**Search over biaxial strain in the (0001) plane for a target mean nearest-neighbour distance in GeSn2C (R3m)**

We search for the biaxial strain in the (0001) plane at which the mean nearest-neighbour distance of GeSn2C (R3m) reaches 2.305 Å within 0.001 Å, computing each run with LDA in VASP 6.6.1. Runs are possible only at 0, +0.75, +1.5 and +2.25 %, and the search therefore stays within this set.

The first run, at 0 %, gives 2.301 Å. The current value is too low. Since stretching a crystal usually moves its atoms apart, the search moves to +1.5 %, which gives 2.310 Å. The last two runs define a line that meets the target at roughly +0.67 %. We take the nearest setting, +0.75 %, and get 2.305 Å. The result meets the target of 2.305 Å within the tolerance, so the search stops here.